We determine, with GFN1-xTB calculations in tblite 0.8.0, the biaxial strain in the (010) plane that brings the mean nearest-neighbour distance of YGa4InN6 (Cm) to 1.9893 Å within 0.0010 Å. The available settings are limited to 0, +1.2, +2.4 and +3.6 %.

The search begins at 0 %, with a result of 1.9734 Å. It is known that stretching a crystal usually moves its atoms apart. With the value so far too low, the search moves to +1.2 %, which yields 1.9819 Å. A linear estimate from the last two runs places the target near +2.2 %. The closest setting that can be run is +2.4 %, and it gives 1.9900 Å. With this result inside the tolerance, the search is complete after three runs.